Among 13 crystals of space group I-4, a crystal with a band gap of 2.366 eV ± 0.200 eV is sought. Candidates are calculated one by one with LDA in ABINIT. Values of the volume per atom from earlier calculations are given for each candidate in the table below.

| candidate | volume per atom (Å³) |
|---|---|
| Ba2WMoO8 | 15.767 |
| BNO4 | 7.743 |
| BAsO4 | 11.061 |
| ZnGaInTe4 | 30.012 |
| Al2CdS4 | 21.273 |
| BPO4 | 10.241 |
| Zr2SiGeO8 | 9.820 |
| ZnIn2Te4 | 31.595 |
| ZnIn2Se4 | 25.421 |
| CaMo2PbO8 | 13.139 |
| AlInCu2Te4 | 27.337 |
| Ga2CdS4 | 21.297 |
| AlGaCdS4 | 21.247 |

The selection uses a trend seen in earlier results for crystals of space group I-4: a larger volume per atom mostly comes with a smaller band gap.

First, ZnIn2Te4 is calculated, giving 0.825 eV. Below target, so the next choice is ZnIn2Se4, with a smaller volume per atom of 25.421 Å³. It yields 0.849 eV. Since the result falls short of the target, the search turns to AlGaCdS4, whose volume per atom is smaller, at 21.247 Å³. Its result is 2.409 eV. This crystal satisfies the tolerance for the target value 2.366 eV, which ends the search after three runs.